We search for the biaxial strain in the (10-10) plane that brings the maximum atomic spin moment of Co3Sn2S2 (R-3m) to 0.415 μB, within 0.004 μB, using PBE calculations in VASP. Results can be obtained for 0, +1.5, +3 and +4.5 %, but not for intermediate or other settings.

The first run, at 0 %, gives 0.352 μB. With the value of the first run too low at the extreme setting, the search can proceed in one direction only. It continues with +1.5 %, giving 0.385 μB.

Fitting a straight line to the last two runs puts the target near +2.9 %. At +3 %, the nearest available setting, the result is 0.414 μB. This is within tolerance of the target, 0.415 μB, and the search ends after three runs.

The runs described above are collected below in the order performed.

| strain (%) | max. spin moment of an atom (μB) |
|---|---|
| 0 | 0.352 |
| 1.5 | 0.385 |
| 3 | 0.414 |